Using r2SCAN in the unnamed code, we calculate the density of 14 crystals of three elements one at a time until we find one at 2.03 g/cm³, within 0.20 g/cm³. The following table lists the mean atomic mass of each candidate, known before the search.

| candidate | structure | mean atomic mass (u) |
|---|---|---|
| SrFeO3 | cubic perovskite | 38.29 |
| WTeO6 | Pmma | 50.93 |
| KNi2Se2 | I4/mmm | 62.89 |
| SiCO4 | P-3m1 | 17.35 |
| LaNdS2 | P4/mmm | 86.82 |
| Mo2SbAs | P-6m2 | 97.15 |
| TiAlMo2 | P4/mmm | 66.69 |
| GaInAs2 | P3m1 | 83.60 |
| LiGaO2 | P6_3/mmc | 27.17 |
| Ca2Cr2O5 | Pbam | 29.35 |
| Nb3V3As2 | R32 | 72.67 |
| MnCd3Te4 | Pmm2 | 112.82 |
| ZrHf3C4 | Cmmm | 84.34 |
| Ge3SnC4 | R-3m | 48.08 |

For crystals of three elements, previous results suggest that the mean atomic mass and the density tend to rise together: a higher mean atomic mass mostly means a higher density. The search makes use of this.

A first run for SrFeO3 yields 5.67 g/cm³. The target lies lower, so we went to a crystal with a lower mean atomic mass: SiCO4, at 17.35 u, which gives 2.12 g/cm³. That matches the target of 2.03 g/cm³ within the tolerance, and the search ends after two runs.